For SnSe2 (CdI2 type), I searched for the strain along [0001] under uniaxial stress that gives a density of 5.85 g/cm³, within 0.01 g/cm³. The runs used rev-vdW-DF2 in Quantum ESPRESSO 7.5. I can only run it at -1, 0, +1 and +2 %.

The first run, at 0 %, gives 5.80 g/cm³.

The current value is too low. The relevant fact here is that stretching a crystal usually lowers its density. Following it, the next setting is -1 %. That run gives 5.85 g/cm³.

That result meets the target within the tolerance. No further runs are needed.